Among 12 crystals of space group P2/m, one with a density of 5.088 g/cm³, within 0.200 g/cm³, is sought. Calculations use PBEsol in VASP, for one candidate at a time. The table below gives the known mean atomic mass of each candidate.

| candidate | mean atomic mass (u) |
|---|---|
| Ag3PdSn4 | 113.1 |
| NaLiNb2N4 | 34.0 |
| ZrW2MoN4 | 76.4 |
| MgZn2CdO4 | 41.4 |
| Cr3CoAs4 | 64.3 |
| Zr2TiN3 | 45.4 |
| MnFeNi3Pd3 | 75.8 |
| In3SbAs2 | 102.7 |
| Ga3SbP2 | 65.5 |
| Sc2AlInN4 | 36.0 |
| Al6Cu4IrRu | 59.1 |
| VSbTe2Se2 | 97.6 |

Among crystals of space group P2/m, earlier results link a higher mean atomic mass to a higher density in most cases. This guides the search.

We start with Zr2TiN3. The calculated density is 6.815 g/cm³. The value exceeds the target. A lower mean atomic mass is called for. NaLiNb2N4 has 34.0 u and gives 5.082 g/cm³. This is the crystal that was looked for. The search took two runs.